Search among crystals of space group P3m1 for a target minimum optical phonon frequency

Which of 9 crystals of space group P3m1 has a minimum optical phonon frequency of 54.06 cm⁻¹, within 4.00 cm⁻¹? Minimum optical phonon frequency is calculated for one candidate at a time with PET-OMat-S in UPET 0.3.1.

Table: bulk modulus per candidate, from earlier calculations.

```
candidate  bulk modulus (GPa)
VGaSiC                    105
Si5PbC6                   173
Zn2BeSe2S                  64
InNi3AgBi                 106
Si4GeC5                   200
MgZnHgTe3                  36
GaIn2Sb2N                  46
Zn5Hg3Se8                  49
MnCrGeP                   114
```

Trend used for selection, valid for crystals of space group P3m1: a higher bulk modulus usually goes with a higher minimum optical phonon frequency, according to earlier results.

Candidate 1: MgZnHgTe3, result 25.45 cm⁻¹.

Since the value is below the target, Zn5Hg3Se8 is chosen for its higher bulk modulus (49 GPa). Result: 17.21 cm⁻¹.

For Zn5Hg3Se8, the deviation from the target increased despite the trend in bulk modulus. The rule of thumb does not hold in every case. Since the value is below the target, VGaSiC is chosen for its higher bulk modulus (105 GPa). Result: 90.10 cm⁻¹.

Fitting a straight line to the last two points gives a bulk modulus of about 77 GPa. Zn2BeSe2S, at 64 GPa, is the nearest match left. It yields 50.56 cm⁻¹.

This is the crystal being searched for, and the search ends.